Which of 11 crystals of space group P3m1 that contain carbon has a minimum optical phonon frequency of 41.9 cm⁻¹, to within 2.0 cm⁻¹? The minimum optical phonon frequency is obtained candidate by candidate from PET-MAD-S 1.6 calculations in UPET. Each candidate's volume per atom has been determined in earlier calculations. The values are as follows.

| candidate | volume per atom (Å³) |
|---|---|
| Hf3Mo3C2N4 | 11.239 |
| TaSi2Ge2C | 18.272 |
| Ta2GeSnC2 | 17.052 |
| Ge4SnC | 21.019 |
| BaZn2TeC | 22.182 |
| Zr3Mo3C2N4 | 11.506 |
| TaV2CN2 | 9.513 |
| Ti3Mo3C2N4 | 10.130 |
| GePb2C | 25.285 |
| Zr2TaSi3C6 | 12.949 |
| ZrTa2SiC4 | 13.709 |

For crystals of space group P3m1 that contain carbon, previous results show a lower minimum optical phonon frequency in most cases where the volume per atom is larger. This relation directs the search.

Calculated first, Zr3Mo3C2N4 has a minimum optical phonon frequency of 77.7 cm⁻¹. The value lies above the target. The search therefore moves to Ta2GeSnC2, with a larger volume per atom of 17.052 Å³, and obtains 59.5 cm⁻¹. A linear estimate from the last two results puts the target near a volume per atom of 22.415 Å³. The nearest remaining candidate is BaZn2TeC, at 22.182 Å³, which yields 66.0 cm⁻¹. Against the expected trend, BaZn2TeC gives a result further from the target. The volume per atom is evidently not the only factor, and the search goes on. Since the result is too high, GePb2C is chosen next for its larger volume per atom (25.285 Å³). Its calculation yields 42.7 cm⁻¹. The result matches the target of 41.9 cm⁻¹ within the tolerance, so this is the crystal that was looked for.